Films that contain oxygen: picking a crystal with the desired ionisation energy

The question is which of these 10 films that contain oxygen has an ionisation energy of 4.684 eV, within 0.200 eV. The ionisation energy is calculated with r2SCAN in VASP, one candidate at a time. All geometries come from an earlier relaxation with PBE. The table lists the band gap for each candidate, as obtained in earlier calculations.

```
candidate      crystal structure    film  band gap (eV)
TaAlO4(001)                 C2/m  18.6 Å           4.27
Lu2O3(0001)                P-3m1  11.5 Å           4.52
CaMnO3(100)                 Pnma   8.0 Å           0.44
HfSiO4(110)             I4_1/amd  11.7 Å           5.05
SiGeO4(010)                 Cmmm  12.4 Å           2.60
GdO(110)             zinc blende   7.6 Å           0.42
Li2HIO(001)                 Pnma   6.6 Å           4.56
Na6PbO5(100)                I4mm  11.7 Å           0.26
LiCoO2(11-20)               R-3m   8.5 Å           0.28
YCrO3(100)                  Pnma   5.6 Å           1.33
```

Earlier results for films that contain oxygen show that those with a larger band gap mostly have a higher ionisation energy. That guides the choice of the next candidate. For SiGeO4(010), the first candidate, the result is 8.174 eV. The result is above the target, so I moved to a crystal with a smaller band gap, namely Na6PbO5(100) at 0.26 eV. It gives 3.715 eV. A linear estimate from the last two points places the target near a band gap of 0.77 eV. The nearest candidate left is CaMnO3(100) (0.44 eV), which gives 6.100 eV. The last result lies above the target. Going to a smaller band gap, the choice is LiCoO2(11-20) with 0.28 eV, giving 4.716 eV. The search ends with LiCoO2(11-20), whose value of 4.716 eV is within tolerance. It took four runs.